We look for the biaxial strain in the (001) plane that brings the minimum direct gap of BiSbTe2Se (Cm) to 1.176 eV, within 0.009 eV, calculating each setting with r2SCAN0 in VASP. All structures used here come from a prior relaxation with PBE+D3(BJ). Only the settings -2, -1, 0, +1 and +2 % are available, so the search is limited to these values.

The first run, at -1 %, gives 1.112 eV. That is too low. One run does not show which way to go, so a second run follows at -2 %. It gives 0.998 eV. The linear estimate from the last two runs puts the target near -0.4 %. We run at 0 %, the closest setting available, and get 1.175 eV. That is within the tolerance, and the search ends after three runs.